**Finding the pressure that gives Si6Ge7Pb2C (P3m1) a target density**

At which pressure does the density of Si6Ge7Pb2C (P3m1) reach 5.108 g/cm³, within 0.008 g/cm³? I answer this with MACE-MPA-0 calculations in MACE 0.3.16. My calculations cover 0, 0.5, 1 and 1.5 GPa and nothing else.

Starting at 0.5 GPa, I get 5.132 g/cm³.

So far the result is too high, and pressure raises the density. I therefore tried 0 GPa next and got 5.090 g/cm³.

Between 0 GPa and 0.5 GPa there is no further setting to try, and the target of 5.108 g/cm³ lies between their results. Neither result is within the tolerance, so I report the closer one, 0 GPa, with 5.090 g/cm³. Linear interpolation suggests the target would be reached at about 0.21 GPa.